Among 11 point defects in crystals that contain gallium, we look for one with a maximum gap near the Fermi level of 0.77 eV, to within 0.04 eV. Each candidate is calculated in turn, with PBE in VASP. Earlier calculations give us the distance to the site's neighbours of every candidate, listed below.

```
candidate   crystal structure                                                             defect  mean distance to neighbours (Å)
AlGa5As2P4               P3m1                                         Pb-doped, cell of 36 atoms                            2.687
ScGaCu2O4               P-3m1                                         Cd-doped, cell of 32 atoms                            2.260
GaInS3                     Cm                                                           16.7% Cd                            2.695
Al2GaBP4                   Pm                                         Te-doped, cell of 32 atoms                            2.311
GaAlN2                    R3m                                         Sn-doped, cell of 28 atoms                            2.112
AlGaInP3                 P3m1                                         Ge-doped, cell of 24 atoms                            2.409
GaAlP2                  P-4m2                                         Si-doped, cell of 32 atoms                            2.301
GaAl3As4                   Pm                                                           8.33% Ge                            2.541
MgAlGaO4                 Imma                                         Sb-doped, cell of 28 atoms                            2.210
AlGa3As2P2               Pmm2                                                           16.7% Cd                            2.592
ZnGa2Se4                  I-4  In-doped, +3% biaxial strain in the (001) plane, cell of 35 atoms                            2.726
```

The choice is guided by earlier results for point defects in crystals that contain gallium, in which those with a larger distance to the site's neighbours mostly have a smaller maximum gap near the Fermi level.

Starting with Pb-doped AlGa5As2P4, we get 0.41 eV. That is too low, so next we take a crystal with a smaller distance to the site's neighbours: AlGa3As2P2 with 16.7% Cd, whose distance to the site's neighbours is 2.592 Å. It gives 0.79 eV. Close enough to 0.77 eV. This crystal is the one we were after.